### Dependence of the band gap of Cd6TeSe2S3 (Cm) on strain along [010] under uniaxial stress

For Cd6TeSe2S3 (Cm), the strain along [010] under uniaxial stress is sought at which the band gap equals 0.513 eV within 0.007 eV. All runs use PBE in CP2K 2026.2. All structures were first relaxed with PBEsol. Of all possible settings, only -0.8, 0, +0.8 and +1.6 % are covered by calculations.

The search begins at -0.8 %, with a result of 0.384 eV. Too low a value at the very first setting, which lies at one end of the range, leaves settings on one side only. Of these, 0 % is tried next and gives 0.431 eV. On a straight line through the previous two results the target falls at about +1.40 %. Running at +1.6 %, the nearest setting, gives 0.515 eV. Here the result is close enough to 0.513 eV to fall within the tolerance, which ends the search.